Which strain along [001] under uniaxial stress gives Fe9CoPdPt (Pm) a transverse strain of -0.249 %, within 0.060 %? To find out, we ran PBEsol calculations in VASP 6.6.1 at several settings. We were able to run the calculations at -1.6, -0.8, +0.8 and +1.6 %, and at no other settings.

At -0.8 %, the starting point, the result is 0.303 %. With the value too high, the choice of the next setting follows from the fact that a crystal that is stretched in one direction usually shrinks across it. Accordingly, +0.8 % is tried next, and it yields -0.289 %. Since this matches the target of -0.249 % within the tolerance, no further runs are needed.